Using EAM in LAMMPS 22 Jul 2025, I calculated the surface energy for one candidate at a time, to find which of 12 films with (11-20) faces that contain silver reaches 1.251 J/m² within 0.020 J/m². Earlier calculations provide the mean nearest-neighbour distance for all of the candidates, which I list here.

```
candidate        crystal structure    film  mean nearest-neighbour distance (Å)
AlCuAg(11-20)                 P3m1   5.6 Å                               2.5903
CuAg(11-20)                   R-3m   4.1 Å                               2.6164
AlAg(11-20)                WC type   5.8 Å                               2.7460
AlCuAg2(11-20)                P3m1   8.5 Å                               2.6630
Ag3Pd(11-20)                 P-6m2   4.2 Å                               2.7319
CoCuAg(11-20)                 P3m1   4.0 Å                               2.5061
AgPt(11-20)                WC type   4.2 Å                               2.6252
Cu4Ag3Pt(11-20)                R3m   6.8 Å                               2.5825
AlCu2Ag2(11-20)                R3m   8.4 Å                               2.6100
CoCu2Ag(11-20)               P-6m2   6.5 Å                               2.5106
Al2NiAg(11-20)                 R3m   8.6 Å                               2.6163
Al3Ag(11-20)                 P-6m2  10.1 Å                               2.7719
```

The search was guided by a trend seen in earlier results for films with (11-20) faces that contain silver, namely that a larger mean nearest-neighbour distance mostly comes with a lower surface energy. The search began with AlCuAg(11-20), which gave 1.277 J/m². This value is too high. A larger mean nearest-neighbour distance was called for, so I chose Al2NiAg(11-20), at 2.6163 Å, which gave 1.167 J/m². A straight line through the last two results puts the target at a mean nearest-neighbour distance of about 2.5964 Å. Of the candidates left, AlCu2Ag2(11-20) comes nearest, at 2.6100 Å, and it gave 1.240 J/m². This is the crystal sought. The search took three runs in total.